The question is at which biaxial strain in the (001) plane the Fermi velocity of TaC (rock salt) reaches 9.86 ×10⁵ m/s, within 0.01 ×10⁵ m/s. Calculations with PBE in VASP 6.6.1 answer it. Runs are available only at -3, -2, -1 and 0 %.

At 0 %, the first run gives 9.65 ×10⁵ m/s. The starting setting was the most extreme one available. Its value fell short of the target. Settings on the far side do not exist, so the search moved the other way. With -1 %, the value is 9.75 ×10⁵ m/s. A linear estimate from the last two runs puts the target near -2.1 %. The closest setting is -2 %, which gives 9.86 ×10⁵ m/s. The search finished after three runs. The last result is within the tolerance.